We determine the share of Se replaced by S at which CdSe (wurtzite) has a band gap of 0.64 eV. The tolerance is 0.03 eV. Calculations use PBE as implemented in ABINIT 10.8.3. The crystal structures were relaxed beforehand with PBEsol. Calculations are available only at 0, 25, 50, 75 and 100 %.

At 100 %, the first calculation yields 1.22 eV. The opening run, at an extreme setting, returns too high a value. This leaves settings on one side only. With 75 %, the result is 0.99 eV. The last step approached the target without reaching it. We push on to 25 % and obtain 0.73 eV. A linear estimate from the last two runs points to about 8 %. We run the closest available setting, 0 %. This yields 0.65 eV. The target, 0.64 eV, is thus met within the tolerance. In total the search took four runs.